The aim of this numerical experiment is to find, among 13 crystals that contain oxygen, one whose band gap is 8.24 eV within 0.20 eV. The band gap is calculated with PBE0@PBE in GPAW, one candidate at a time. The geometries entering the calculations had been obtained earlier by relaxation with PBEsol. The candidates are listed below together with their mean atomic mass, which is known beforehand.

```
candidate	mean atomic mass (u)
BNO4 (I-4)	15
CsCdAs3O6 (R3)	51
HfO2 (Pca2_1)	70
RbKSn2O3 (R-3m)	59
K2SnO3 (Pnma)	41
TaBO4 (I4_1/amd)	43
SiO2 (Ima2)	20
Si3GeO8 (P321)	24
SiGe3O8 (C2)	31
ZrO2 (Pbca)	41
MgGa2O4 (R3m)	33
La2WO6 (Ccce)	62
Sr3MgO4 (Pm-3m)	44
```

Earlier results for crystals that contain oxygen show that those with a higher mean atomic mass mostly have a smaller band gap, and this guides the choice of the next candidate.

As the first candidate we take CsCdAs3O6. Its band gap comes out at 4.54 eV. This is too low, so the next candidate should have a lower mean atomic mass. We choose SiO2, whose mean atomic mass is 20 u, and obtain 8.20 eV. This crystal thus meets the target within the tolerance, which concludes the search after two runs.